The biaxial strain in the (100) plane required for a target strain normal to the plane of Cd3HgPd3Sn (Pm)

Calculations with PBE in VASP are used to find the biaxial strain in the (100) plane that brings the strain normal to the plane of Cd3HgPd3Sn (Pm) to 1.0 %, within 0.2 %. Calculations are available only at the following settings: -2, -1, +1 and +2 %.

A first run is made at +2 %. It gives −1.5 %. It is known that a crystal that is stretched in a plane usually gets thinner across it. As the value is too low, the search moves to +1 % and obtains −0.8 %. A straight line through the two latest runs gives about −1.6 %. Rounded to the nearest setting, −2 %, the run yields 2.6 %. Drawing a straight line through the last two results puts the target near −0.6 %. At −1 %, the nearest setting, the value is 1.0 %. The target of 1.0 % is thus met within the tolerance, and the search stops here.